Which of 12 crystals that contain tungsten has a formation energy of -0.349 eV/atom, within 0.070 eV/atom? We calculate the formation energy for one candidate at a time with PBEsol in VASP 6.6.1.

Each candidate's mean atomic mass is known in advance, as the following table shows.

| candidate | structure | mean atomic mass (u) |
|---|---|---|
| CrWO6 | P4/nmm | 41 |
| MgZnW2O8 | P2 | 49 |
| NbWS4 | Cmmm | 67 |
| AlW2 | Fmmm | 132 |
| WGePbO6 | P2 | 62 |
| Nb2W3 | I4/mmm | 147 |
| TiNb3WC5 | R3m | 57 |
| ZrV2W3Si3 | Amm2 | 92 |
| TiTa2W2C5 | Imm2 | 84 |
| TaW4 | C2/m | 183 |
| TaW | Cmm2 | 182 |
| Ti2W2Si3Ge | Pmm2 | 78 |

Earlier work on crystals that contain tungsten suggests a helpful rule for them: where the mean atomic mass is higher, the formation energy is mostly higher as well. This guides the choice.

We begin with MgZnW2O8, whose formation energy comes out as -2.258 eV/atom. The last result is too low, which points to a crystal with a higher mean atomic mass. For TaW4, with 183 u, we get -0.069 eV/atom. A linear estimate from the last two results points to a mean atomic mass near 166 u. The nearest remaining candidate is TaW, at 182 u, which yields -0.051 eV/atom. The outcome for TaW runs against the rule of thumb, so the mean atomic mass cannot be all that matters. We proceed with the remaining candidates. Since the result is above the target, the next candidate should have a lower mean atomic mass. We pick Nb2W3 (147 u), which gives -0.054 eV/atom. That is too high, so we turn to a crystal with a lower mean atomic mass: AlW2, whose mean atomic mass is 132 u. It gives 0.025 eV/atom. Against the rule of thumb, the result for AlW2 moved away from the target, so the mean atomic mass is clearly not all that counts. The search continues. Since the result is above the target, the next candidate should have a lower mean atomic mass. We pick ZrV2W3Si3 (92 u), which gives -0.366 eV/atom. So this crystal is the one sought, found in six runs.